Finding the strain along [0001] under uniaxial stress that gives a target minimum direct gap for In2S3 (R-3c)

Question: at what strain along [0001] under uniaxial stress does the minimum direct gap of In2S3 (R-3c) reach 1.823 eV, within 0.006 eV? I answered this with r2SCANh calculations in VASP. Before these calculations, all crystal structures were relaxed with HSE06. The setting can only take the values -0.75, 0, +0.75 and +1.5 %.

Starting at 0 % gives 1.861 eV. That is too high, and one run does not show which direction helps, so I ran +0.75 % as well: 1.823 eV. That is close enough to 1.823 eV to be within the tolerance, so no further runs are needed.